Matching a required band gap within a set of crystals that contain tin

The task is to find which of 12 crystals that contain tin has a band gap of 2.06 eV, within 0.10 eV. The band gap is calculated with r2SCAN in VASP 6.6.1, one candidate at a time. The crystal structures had been relaxed beforehand with another method, PBE. For every candidate the mean atomic mass is already known, and the table below lists it.

| candidate | mean atomic mass (u) |
|---|---|
| Ge3Sn3N8 (P-6) | 49.01 |
| ZrGe2SnO6 (P4/mmm) | 45.12 |
| SnO2 (Fd-3m) | 50.24 |
| GeSnTeS (R3m) | 87.75 |
| SiSn (R-3m) | 73.40 |
| HfTi2SnO8 (P3m1) | 43.41 |
| Ge7Sn (Pmm2) | 78.39 |
| SnSiO4 (Cc) | 35.13 |
| Si5Ge8Sn3 (Pmm2) | 67.35 |
| TiReSnTe6 (Cm) | 124.27 |
| Si2GeSnO8 (Cmm2) | 31.29 |
| ZnSnS2 (P4/mmm) | 62.05 |

In earlier results for crystals that contain tin, the crystals whose mean atomic mass is higher mostly have a band gap that is smaller. This trend guides the choice. The first candidate is TiReSnTe6, whose band gap comes out as 0.00 eV. The result lies below the target. We therefore turn to a crystal with a lower mean atomic mass, namely Ge7Sn (78.39 u), and obtain 0.00 eV. The value falls short, so we pick HfTi2SnO8, whose mean atomic mass is lower at 43.41 u. It yields 4.27 eV. By a linear estimate the target should lie at a mean atomic mass of about 61.51 u. No remaining candidate is closer than ZnSnS2, at 62.05 u, and its result is 0.00 eV. The two latest results, taken on a straight line, point to a mean atomic mass of roughly 53.06 u. We choose SnO2, whose mean atomic mass of 50.24 u is the nearest remaining, and obtain 2.05 eV. The result meets the target of 2.06 eV within the tolerance, and this crystal is the one sought.